## Target maximum zone-centre phonon frequency without LO shift among crystals that contain nickel

Target: maximum zone-centre phonon frequency without LO shift of 255.93 cm⁻¹ (tolerance 5.00 cm⁻¹). Candidates: 12 crystals that contain nickel. Method: PBE, VASP, one candidate per run. Known values of mean atomic mass for all candidates:

| candidate | mean atomic mass (u) |
|---|---|
| NiMo3 (Cu3Au type) | 87 |
| NiAg3 (Cmmm) | 96 |
| NiSb (NiAs type) | 90 |
| FeNiPdPt (Pmmm) | 104 |
| ZnAl2Ni (P2_1/m) | 45 |
| In2Ni (I4/mcm) | 96 |
| NiAuSb2 (P-3m1) | 125 |
| AlGaNi2 (Heusler) | 54 |
| AlNiCuAg (F-43m) | 64 |
| AlCo2Ni (Pmmm) | 51 |
| Al3Ni (I4/mmm) | 35 |
| NiCu (WC type) | 61 |

The choice of the next candidate follows a trend seen in earlier results for crystals that contain nickel: a higher mean atomic mass mostly comes with a lower maximum zone-centre phonon frequency without LO shift.

Candidate 1: FeNiPdPt, result 220.93 cm⁻¹.

This is too low, so a crystal with a lower mean atomic mass is next: NiMo3, with 87 u. It gives 254.63 cm⁻¹.

This crystal is the one that was looked for.